Calculations with r2SCAN in the unnamed plane-wave code are used to find the pressure at which the density of NbAl6W (P4/mmm) comes to 6.45 g/cm³, within 0.03 g/cm³. The available runs cover 0, 4, 8, 12 and 16 GPa and nothing in between.

The search opens at 0 GPa, where the result is 5.95 g/cm³.

It is known that pressure raises the density. With the current value too low, the search moves to 4 GPa and obtains 6.10 g/cm³.

A linear estimate based on the last two runs lands at about 13.3 GPa, so the next run uses 12 GPa, the nearest available setting. It gives 6.38 g/cm³.

The value moved toward the target without reaching it. Going further on, to 16 GPa, gives 6.51 g/cm³.

None of the settings works. The target of 6.45 g/cm³ lies between the values from 12 GPa and 16 GPa, adjacent settings that both fall outside the tolerance. Of these, 16 GPa is closer, with 6.51 g/cm³. Interpolating linearly, the target corresponds to about 14.2 GPa.